## Searching crystals of three elements for a target density

Which of 13 crystals of three elements has a density of 3.23 g/cm³, within 0.30 g/cm³? Candidates are calculated one at a time with rSCAN using VASP.

The mean atomic mass is already known for each candidate. It is listed below.

| candidate | structure | mean atomic mass (u) |
|---|---|---|
| AlBN2 | P3m1 | 16.45 |
| MgZnSe2 | P3m1 | 61.91 |
| MgInAg2 | Heusler | 88.72 |
| Ni2AuSn | Heusler | 108.27 |
| GaAlP2 | P-4m2 | 39.66 |
| Ti2SiN | R3m | 34.46 |
| CsTlCl3 | Fm-3m | 88.73 |
| AlGa2As3 | I-4m2 | 65.20 |
| Ti2AlN | R3m | 34.18 |
| LiCoO2 | P4/mmm | 24.47 |
| HfPbO3 | P4mm | 86.74 |
| TaNb2N3 | R32 | 68.13 |
| Hf2Ti3N5 | I4/mmm | 57.06 |

The choice of candidate relies on earlier results for crystals of three elements. In those results, the density is mostly higher where the mean atomic mass is higher.

For AlGa2As3, the first candidate, the density is 4.74 g/cm³. The result is above the target. The next candidate should have a lower mean atomic mass. That is Hf2Ti3N5, at 57.06 u, which gives 9.11 g/cm³. Hf2Ti3N5 did not follow the tendency. Its result is further from the target. The mean atomic mass is not the whole story, and the search goes on. As the result is too high, AlBN2 is calculated next, its mean atomic mass of 16.45 u being lower. It yields 3.34 g/cm³. This crystal meets the target. No further candidates were checked.